## Finding the biaxial strain in the (010) plane at which AlB2N3 (Cmc2_1) reaches a target density

Task: find the biaxial strain in the (010) plane that gave AlB2N3 (Cmc2_1) a density of 3.38 g/cm³, to within 0.01 g/cm³. The calculations were done with r2SCAN in VASP. Runs could be carried out only at -1.6, -0.8, 0, +0.8 and +1.6 %, so the search was restricted to these settings.

We began at -0.8 % and obtained 3.51 g/cm³. The result so far was too high. Since stretching a crystal usually lowers its density, the next run used +0.8 %, which gave 3.43 g/cm³. The linear estimate from the last two runs was about +1.80 %. The closest setting available was +1.6 %, and it gave 3.38 g/cm³. This met the target: at +1.6 % the result was 3.38 g/cm³.